The question for La3Y3TaNbO14 (P1) is which biaxial strain in the (001) plane puts its volume per atom at 13.51 Å³, allowing 0.03 Å³ either way. We find out with PBEsol calculations in VASP 6.6.1. The settings available for the runs were -1.6, -0.8, 0, +0.8 and +1.6 %, and no others.

We start at +1.6 %, which gives 14.04 Å³. The value so far is too high. Since stretching a crystal usually gives it more volume, the next setting should lie on the side that corrects this, so we try 0 %, which gives 13.72 Å³. From the last two runs, a linear estimate gives about −1.05 %. We take the nearest available setting, −0.8 %, and obtain 13.57 Å³. The last step went the right way but not far enough, so we go further, to −1.6 %. It gives 13.42 Å³. Between the neighbouring settings −1.6 % and −0.8 %, the result passes from one side of 13.51 Å³ to the other, yet neither value is within the tolerance. We therefore keep −0.8 %, which gives 13.57 Å³. A straight line through the two results suggests that the target would be met at about −1.12 %.